### The surface energy across films with (111) faces and the search for a chosen value

Among 13 films with (111) faces, the search is for a crystal with a surface energy of 2.18 J/m², within 0.08 J/m², and the candidates are taken one by one and calculated with PBE using VASP 6.6.1. For each of the candidates, the mean nearest-neighbour distance is known from previous calculations, as summarised in the table that follows.

| candidate | crystal structure | film | mean nearest-neighbour distance (Å) |
|---|---|---|---|
| NiAg3(111) | Cu3Au type | 9.2 Å | 2.7470 |
| Li2S(111) | antifluorite | 6.6 Å | 2.4325 |
| NbZn3(111) | Cu3Au type | 6.8 Å | 2.7187 |
| PtSn2(111) | fluorite | 3.8 Å | 2.8168 |
| NbRu3(111) | Cu3Au type | 9.0 Å | 2.6301 |
| HfIr3(111) | Cu3Au type | 4.6 Å | 2.6859 |
| Co3Cu(111) | Cu3Au type | 8.2 Å | 2.4340 |
| PdPt3(111) | Cu3Au type | 6.9 Å | 2.7827 |
| MnPt3(111) | Cu3Au type | 4.5 Å | 2.7290 |
| Mg2Ge(111) | antifluorite | 3.7 Å | 2.7330 |
| Al(111) | fcc | 11.7 Å | 2.8550 |
| Fe(111) | bcc | 9.8 Å | 2.3951 |
| Mg2Sn(111) | antifluorite | 7.9 Å | 2.8841 |

Among films with (111) faces, a larger mean nearest-neighbour distance has mostly gone together with a lower surface energy in earlier results, which provides a guide for the search.

Starting with NbZn3(111), the calculation gives a surface energy of 1.84 J/m². The result is too low, so a candidate with a smaller mean nearest-neighbour distance is needed, and NbRu3(111), at 2.6301 Å, gives 2.21 J/m². NbRu3(111) meets the target with 2.21 J/m², and the search ends after two runs.